**Setting the lattice parameter c of HC4NCl (P-1): a search over pressure**

Search over pressure for HC4NCl (P-1). Goal: lattice parameter c 9.4974 Å ± 0.0700 Å. Each run uses HSE06+D3 in VASP. The available settings are limited to 0, 2, 4 and 6 GPa.

The search begins at 0 GPa, with a result of 10.6565 Å. Current result: too high. Because pressure usually shortens the lattice parameters, the search moves to 2 GPa. Result: 9.8532 Å. Not far enough yet. Continuing in the same direction to 4 GPa: 9.4723 Å. The target is 9.4974 Å, and this result is within tolerance. The search ends after three runs.